Using WC in SIESTA, we determined the biaxial strain in the (001) plane required for the volume per atom of CuO (P4_2/mmc) to equal 10.75 Å³ within 0.03 Å³. Runs are available at -2.4, -1.2, 0, +1.2 and +2.4 % and at no other settings.

An initial calculation at -2.4 % returned 10.42 Å³.

It is known that stretching a crystal usually gives it more volume. With the current value too low, the search moved to -1.2 %, where the result was 10.58 Å³.

A straight line through the last two points reaches the target at about +0.1 %. The nearest available setting is 0 %, which gave 10.74 Å³.

The result is within the tolerance, and no further runs were needed. In total the search took three runs.